The strain along [0001] under uniaxial stress at which Co2NiAg (P3m1) reaches a desired transverse strain

This search asks which strain along [0001] under uniaxial stress gives Co2NiAg (P3m1) a transverse strain of 0.100 %, to within 0.020 %. Each step is a PBEsol calculation in VASP. Only the settings -1, -0.5, +0.5 and +1 % are available for calculation.

A first calculation at +1 % yields -0.210 %. So far the result is too low, and physics points the way: a crystal that is stretched in one direction usually shrinks across it. The search therefore tries -0.5 % and obtains 0.112 %. That is within the tolerance, so the search stops here. Between the runs, an interpolation puts the exact target of 0.100 % at about -0.444 %.